Target: a minimum direct gap of 1.315 eV within 0.090 eV, among 10 crystals that contain lead. Each candidate is calculated in turn with PBEsol in VASP 6.6.1. From previous calculations, the candidates have the following volumes per atom:

```json
[
  {"candidate": "Cd3PbSe2S2", "structure": "Cm", "volume per atom (Å³)": 28.516},
  {"candidate": "Zn2PbSeS2", "structure": "I-4m2", "volume per atom (Å³)": 24.677},
  {"candidate": "Ti2SnPb3O9", "structure": "P4/mmm", "volume per atom (Å³)": 12.563},
  {"candidate": "SnPb3Te2Se2", "structure": "C2/m", "volume per atom (Å³)": 30.247},
  {"candidate": "Cd4Pb4SeS7", "structure": "Cm", "volume per atom (Å³)": 28.293},
  {"candidate": "PbSeO4", "structure": "C2/c", "volume per atom (Å³)": 15.572},
  {"candidate": "Zn5PbSe3S3", "structure": "Cm", "volume per atom (Å³)": 22.848},
  {"candidate": "Zn3HgPbS5", "structure": "R3m", "volume per atom (Å³)": 22.804},
  {"candidate": "Y2SnPbO6", "structure": "R-3", "volume per atom (Å³)": 15.266},
  {"candidate": "MgPbS2", "structure": "Pmmn", "volume per atom (Å³)": 21.741}
]
```

Among crystals that contain lead, those with a larger volume per atom have mostly had a smaller minimum direct gap in earlier results, which guides the search. Cd4Pb4SeS7 first. Its minimum direct gap comes out as 1.596 eV. The value is above the target, so the next candidate has a larger volume per atom. This is SnPb3Te2Se2 (30.247 Å³), which gives 0.165 eV. Linear estimate: volume per atom of about 28.677 Å³. Closest remaining candidate Cd3PbSe2S2 (28.516 Å³) gives 1.258 eV. Match found after three runs: this crystal meets 1.315 eV within tolerance.